At what biaxial strain in the (001) plane does SiO2 (C222_1) have a density of 2.20 g/cm³, within 0.01 g/cm³? Calculations with BKS in LAMMPS 22 Jul 2025 answer this. Runs exist for -2, -1, 0, +1 and +2 % only.

The first run, at -2 %, gives 2.34 g/cm³. The value so far is too high. Since stretching a crystal usually lowers its density, the next setting is -1 %, on the side this points to. It gives 2.29 g/cm³.

Drawing a straight line through the two latest results puts the target near +0.8 %. At +1 %, the nearest setting, the result is 2.20 g/cm³. That result meets the target of 2.20 g/cm³ within the tolerance, so no further runs are needed.